Matching a required formation energy within a set of crystals that contain aluminium

The task is to find which of 15 crystals that contain aluminium has a formation energy of -2.96 eV/atom, within 0.10 eV/atom. The formation energy is calculated for one candidate at a time with SevenNet-l3i5 in SevenNet 0.13.0.

The table below collects the volume per atom of all candidates, as obtained in earlier calculations.

```
candidate        structure  volume per atom (Å³)
YTiAl2O6             I-42m                 9.775
Al3SbN2               P3m1                15.679
ScAlGaInSe6             R3                23.688
Li2Al3AuO6            C2/m                10.541
AlCuO2               I-42d                11.375
AlAgPtIr              P4mm                15.488
Al6CoNiCu4            P2/m                13.291
Al12Ni2Rh6Ir3Ru       Fmm2                13.399
Al2AsP                R-3m                17.263
AlAu2BSe4              I-4                22.402
Al3In2As3P2            R3m                24.711
Al4C3                 R-3m                11.656
LaNb2AlO8               C2                11.970
Mg4NbAlO8              I-4                13.006
AlGa2In2As3P2           Cm                24.611
```

Earlier results for crystals that contain aluminium show that those with a larger volume per atom mostly have a higher formation energy. The search uses this to choose the next candidate. For Al12Ni2Rh6Ir3Ru, the first candidate, the result is -0.99 eV/atom. With the value too high, YTiAl2O6 follows, with a smaller volume per atom of 9.775 Å³. It yields -2.93 eV/atom. The value meets the target -2.96 eV/atom within the tolerance, so this crystal is the result of the search.